Search for the biaxial strain in the (001) plane that yields a target density in NiCu7 (Fm-3m)

This search addresses the biaxial strain in the (001) plane at which NiCu7 (Fm-3m) attains a density of 8.92 g/cm³ (tolerance 0.01 g/cm³), using LAMMPS at the EAM level. Runs could be performed at -2.4, -1.6, -0.8 and 0 % only.

An initial run at -1.6 % yields 9.01 g/cm³. Because stretching a crystal usually lowers its density and the current value was too high, 0 % was chosen for the next run, giving 8.92 g/cm³. The result falls within the tolerance, and the search was terminated at this point.